### Screening crystals that contain tin for a target mean nearest-neighbour distance

This search covers 10 crystals that contain tin. We seek a mean nearest-neighbour distance of 2.6888 Å within 0.0060 Å. Each candidate is calculated in turn with PBE+D3(BJ) in VASP. The known mean atomic masses of the candidates are as follows.

```
candidate    structure  mean atomic mass (u)
Ta4SnSe10          R3m                108.81
ZrTiSn3Se10         Cm                 85.66
SnS2          P6_3/mmc                 60.94
SiSn4Se10        P-3m1                 86.18
VSn2Te3Se3        P3m1                100.90
ZrHfSnSe6         P3m1                 95.81
WMoSn2S8          Pmm2                 64.47
HfSn3SeS7         P3m1                 69.83
TaSnSe2S2         P3m1                 86.95
SnTeSe           P-3m1                108.43
```

Among crystals that contain tin, those with a higher mean atomic mass mostly have a larger mean nearest-neighbour distance, according to earlier results. The search uses this trend.

For VSn2Te3Se3, the first candidate, the mean nearest-neighbour distance is 2.7428 Å.

This is too high, so a crystal with a lower mean atomic mass is next: ZrHfSnSe6, with 95.81 u. It gives 2.6919 Å.

The result is close enough to 2.6888 Å, so this is the crystal looked for.